**Ba2TiSnO6 (Amm2): strain along [100] under uniaxial stress required for a specified band gap**

Target: a band gap of 1.495 eV for Ba2TiSnO6 (Amm2), within 0.010 eV. Setting varied: strain along [100] under uniaxial stress. Each run is calculated with optB88-vdW in CP2K 2026.2. Only the settings 0, +0.8, +1.6 and +2.4 % are supported for runs.

A first calculation at +0.8 % gives 1.621 eV.
With one result too high and no direction known, the next run goes to 0 %. It gives 1.685 eV.
A straight line through the last two runs reaches the target at about +2.37 %. The nearest available setting is +2.4 %, which gives 1.493 eV.
That lies within the tolerance, which ends the search.